**Screening crystals of space group Fm-3m by volume per atom**

Which of 12 crystals of space group Fm-3m has a volume per atom of 11.719 Å³, within 0.700 Å³? The volume per atom is calculated for one candidate at a time with SevenNet-l3i5 in SevenNet. The table lists the known mean atomic mass of every candidate.

```
candidate   mean atomic mass (u)
Cs2WCl6                     73.6
Ba2HfTiO6                   59.7
Ti2GeSnO6                   38.3
CaTi2GeO6                   30.4
Ba2LaNbO6                   60.2
Sc2TiAlO6                   26.1
SrCaSn2Se6                  83.9
Li3As                       23.9
Nb3Mo                       93.7
NbAlPb2O6                   63.0
Li2TaNbO6                   38.4
La2TiMnS6                   57.3
```

Among crystals of space group Fm-3m, a higher mean atomic mass has mostly gone with a larger volume per atom in earlier results, and the search uses this. The search starts with NbAlPb2O6, which yields 12.517 Å³. To bring the value down, the next choice has a lower mean atomic mass: Ba2HfTiO6, with 59.7 u, giving 13.955 Å³. The result for Ba2HfTiO6 moved away from the target, against the rule of thumb, so the mean atomic mass is not all that counts. The search continues. To bring the value down, the next choice has a lower mean atomic mass: La2TiMnS6, with 57.3 u, giving 20.275 Å³. Contrary to what its mean atomic mass suggests, the value for La2TiMnS6 moved away from the target. Factors other than the mean atomic mass matter, and the search goes on. Since the value exceeds the target, we pick CaTi2GeO6, with a lower mean atomic mass of 30.4 u. Its result is 11.735 Å³. This crystal is the match, and the search concludes.